The question here concerns AlAs (zinc blende): what thickness of a film with (110) faces brings its minimum direct gap to 1.31 eV, give or take 0.04 eV? Calculations with PBE, carried out in VASP 6.6.1, provide the answer. A run is possible at each of 6.1, 10.1, 14.2 and 18.2 Å, and these are the only settings we can use.

We begin at 18.2 Å, where the calculation yields 1.55 eV. The first run already used a setting at one end of the available range, and its value came out too high. Only settings on one side of it are therefore left to try, so the search moves on to 14.2 Å, which gives 1.42 eV. Moving further in the same direction, to 6.1 Å, follows from the last step having come up short. The result there is 0.59 eV. Because the target falls between the values found at 6.1 Å and 14.2 Å, we next try 10.1 Å, which gives 1.31 eV. This lies within the tolerance of the target, so the search ends here.